Among 14 crystals that contain oxygen, one is sought whose band gap is 4.21 eV, within 0.20 eV. Each candidate is calculated in turn, using PBE+D3(BJ) in GPAW 26.7.0. The geometry of each crystal was relaxed beforehand, using PBEsol. The table lists each candidate with its mean atomic mass, which is already known.

| candidate | structure | mean atomic mass (u) |
|---|---|---|
| In2O | Pn-3m | 81.9 |
| AgNO3 | R-3c | 34.0 |
| MgZnSn2O6 | R3 | 42.3 |
| Al2O3 | R3m | 20.4 |
| Al2GaInO6 | R3 | 33.5 |
| Mg6SO5 | P2/m | 21.5 |
| ZnCdC2O6 | R-3 | 29.8 |
| KCuH2O2 | C2 | 22.8 |
| CuSeO4 | Cmcm | 34.4 |
| Mg2GeH2O5 | Imm2 | 20.3 |
| MgZn3O4 | Amm2 | 35.6 |
| NaSr2BrO6 | Fm-3m | 37.4 |
| TeO2 | P4_32_12 | 53.2 |
| Si2GeO6 | C222 | 25.0 |

Among crystals that contain oxygen, the mean atomic mass and the band gap mostly move in opposite directions. So a higher mean atomic mass points to a smaller band gap. This guides the next choice.

The search begins with In2O, which gives 0.00 eV. This is too low. So the next candidate should have a lower mean atomic mass. It is CuSeO4, with a mean atomic mass of 34.4 u. It gives 0.00 eV. This lies below the target. A crystal with a lower mean atomic mass is tried next: Al2O3, at 20.4 u. The result is 4.20 eV. The value is close enough to 4.21 eV. This crystal is therefore the answer.